Using r2SCAN in VASP 6.6.1, we search for the share of Sn replaced by Ge at which the density of SiSn (zinc blende) lies within 0.03 g/cm³ of 4.37 g/cm³. Runs are available only at 0, 25, 50, 75 and 100 %, and no intermediate settings may be used.

We begin at 0 % and obtain 4.48 g/cm³.

The first run sat at the very edge of the available settings, and its value came out too high. That leaves only one direction in which to move, so the next run uses 50 %. The result is 4.25 g/cm³.

From a linear estimate through the last two runs, the target should lie near 24 %. The closest setting on offer is 25 %, which gives 4.38 g/cm³.

The result lies within the tolerance, and the search for 4.37 g/cm³ is complete after three runs.

To close the exercise, the table below summarizes each run in the sequence in which it was made.

| share replaced (%) | density (g/cm³) |
|---|---|
| 0 | 4.48 |
| 50 | 4.25 |
| 25 | 4.38 |